Calculations with PBEsol in VASP 6.6.1 are made for one candidate at a time to find which of 11 crystals of space group P2/m has a Debye temperature of 251.58 K to within 20.00 K.

Starting point: mean nearest-neighbour distance per candidate, from earlier calculations.

```
candidate     mean nearest-neighbour distance (Å)
BaSrBrN                                      2.84
KYSO                                         2.54
Li2GaInO4                                    2.09
AlNiCu2                                      2.48
ScAl2GaN4                                    2.06
GaAlSb2                                      2.59
GaInCu2O4                                    1.89
Y2ScGaN4                                     2.25
Sn4Pb2Te3Se3                                 3.04
Hf2SiGeO8                                    1.89
Mg4TiSnO8                                    2.01
```

Guiding rule, from earlier results for crystals of space group P2/m: the mean nearest-neighbour distance and the Debye temperature mostly move in opposite directions, so a larger mean nearest-neighbour distance points to a lower Debye temperature.

First candidate: Mg4TiSnO8. Calculated Debye temperature: 683.18 K. Too high. Moving to a larger mean nearest-neighbour distance, BaSrBrN (2.84 Å) is calculated and yields 239.85 K. This crystal meets the target, and no further candidates need to be checked.